Worked solution: a target surface energy among films that contain indium

Problem: which of 11 films that contain indium has a surface energy of 0.39 J/m², within 0.02 J/m²? I calculate the surface energy with PET-OMat-S in UPET 0.3.1, one candidate at a time. Here is the mean nearest-neighbour distance of each candidate as known from earlier calculations.

```
candidate	crystal structure	film	mean nearest-neighbour distance (Å)
Ga2InN3(100)	Cmc2_1	9.9 Å	1.9548
AlGa2InP4(010)	Cm	7.8 Å	2.3737
Al4InAs2P3(11-20)	R3m	6.0 Å	2.3939
GaInSbAs(11-20)	P3m1	4.4 Å	2.5414
In2Au(110)	antifluorite	4.6 Å	2.8936
In2AsP(11-20)	P3m1	6.4 Å	2.5845
Al2InP3(11-20)	P3m1	7.9 Å	2.3811
Ga3In2As5(100)	C2	13.8 Å	2.5484
Al2InSb3(100)	I-4m2	4.4 Å	2.6812
InTl(11-20)	R-3m	10.4 Å	3.2930
TiInAs2(11-20)	P3m1	8.4 Å	2.5827
```

Among films that contain indium, a larger mean nearest-neighbour distance has mostly gone with a lower surface energy in earlier results, and this guides my choice. First I calculate Al2InP3(11-20): 0.72 J/m². To bring the value down I need a larger mean nearest-neighbour distance, so I calculate Al2InSb3(100) (2.6812 Å) and find 0.40 J/m². This crystal meets the requirement, and the search ends.